### Identifying which of the crystals that contain gallium meets a set band gap

Calculations with HSE06@PBE in GPAW 26.7.0 were run on one candidate at a time to find which of 12 crystals that contain gallium had a band gap of 2.221 eV, within 0.100 eV. The geometries had been relaxed with a different method, r2SCAN, prior to these calculations. For each candidate, the mean atomic mass was known beforehand:

| candidate | structure | mean atomic mass (u) |
|---|---|---|
| Zn2GaAgS4 | Pmn2_1 | 54.57 |
| AlGaIn2O6 | Cm | 42.23 |
| ZnAlGaO4 | I-4 | 32.30 |
| Ga3InAs4 | P-43m | 77.96 |
| GaAgTe2 | I-42d | 108.20 |
| Al2Ga3Sb5 | Imm2 | 87.19 |
| Ga2InAsP2 | Cm | 65.19 |
| Ga2SbP | Pmm2 | 73.05 |
| YGaN2 | C2/m | 46.66 |
| Al2Ga4As3P3 | P3m1 | 54.21 |
| Li3Al2GaO6 | C2/m | 20.04 |
| Ga6SbAs2P3 | Pm | 65.24 |

The choice was guided by earlier results for crystals that contain gallium: in most of them, a higher mean atomic mass came with a smaller band gap.

ZnAlGaO4 was calculated first and gave 4.498 eV. Since the last result exceeded the target, Ga2InAsP2 was tried next, as its mean atomic mass of 65.19 u was higher. It gave 1.593 eV. A straight line through the last two results gave about 58.08 u for the mean atomic mass at the target. The candidate left closest to this was Zn2GaAgS4, at 54.57 u, and it gave 2.824 eV. Outcome of the search: no match. Following the results and the rule used to choose candidates, the mean atomic mass of the wanted crystal was expected to lie between 54.57 u and 65.19 u. No untried candidate was in that window. The closest value, 2.824 eV, came from Zn2GaAgS4.